This entry searches 10 crystals that contain iron for one with a transverse speed of sound of 3.04 km/s, within 0.06 km/s. Candidates are calculated one by one with PET-OMat-S in UPET 0.3.1.

For every candidate, the mean atomic mass is already known. It is listed below.

```
candidate   structure  mean atomic mass (u)
FeCo2Te4         C2/m                 97.73
Fe2TeSe         P-6m2                 79.57
GdMgFe4         F-43m                 67.49
NbFePb2O6        Pmm2                 65.91
TmFe2SiGe        I4mm                 76.27
FeNiCu5Pt        Amm2                 78.42
MnFe2CoNi8       P4mm                 57.93
MnFeCoSn        F-43m                 72.11
TiFe2RuO6          R3                 35.66
Sr3CdFe2O6       C2/m                 48.58
```

For crystals that contain iron, earlier results indicate that the transverse speed of sound is mostly lower where the mean atomic mass is higher. The search uses this to decide which candidate to try. NbFePb2O6 is calculated first. It gives 1.78 km/s. Below the target. A lower mean atomic mass is needed, so TiFe2RuO6 comes next, with 35.66 u. Its result is 3.41 km/s. A straight line through the last two results puts the target at a mean atomic mass of about 42.53 u. Of the candidates left, Sr3CdFe2O6 comes nearest, with 48.58 u. It gives 2.94 km/s. The search ended without a match after three runs. The results so far and the search rule place the wanted mean atomic mass between 35.66 u and 48.58 u. None of the untried candidates falls in that range. The closest result was that of Sr3CdFe2O6, with 2.94 km/s.